# Screening crystals that contain oxygen for a target density

We have 15 crystals that contain oxygen. We want one with a density of 6.574 g/cm³, give or take 0.100 g/cm³. Each candidate is calculated in turn, using SevenNet-0 in SevenNet. We already know the mean atomic mass for every candidate. Here it is:

```
candidate         mean atomic mass (u)
SiGeO4 (Cmmm)                       27
CaInAsO (P6_3mc)                    61
Ce2YO3 (P-3m1)                      70
YAlO3 (R-3c)                        33
NaLaPb2O6 (Amm2)                    67
Mg3SnO4 (Pm-3m)                     32
LiCd5O3F5 (R3m)                     51
TaBiO4 (Cmmm)                       76
HfGeO4 (C2/m)                       53
BiPO4 (P2_1/c)                      51
SnO2 (P3_121)                       50
Zn3CdO4 (Cm)                        47
GaCd2AgO4 (Aem2)                    58
CaTiTeO2 (P3m1)                     50
KScNb2O6 (Amm2)                     37
```

In earlier results for crystals that contain oxygen, mean atomic mass and density mostly rise together. So we pick candidates by their mean atomic mass. The first candidate is SiGeO4. Its density comes out at 5.142 g/cm³. Since the value is too low, a crystal with a higher mean atomic mass is chosen next. This is Zn3CdO4, with 47 u, and it gives 5.737 g/cm³. A linear estimate from the last two results points to a mean atomic mass near 75 u. The closest remaining candidate is TaBiO4, with 76 u. Its result is 8.620 g/cm³. Fit a straight line to the last two points. The target falls at a mean atomic mass of roughly 55 u. We pick HfGeO4 (53 u), the nearest one left. We get 6.655 g/cm³. We have found the crystal we were looking for. The search is over.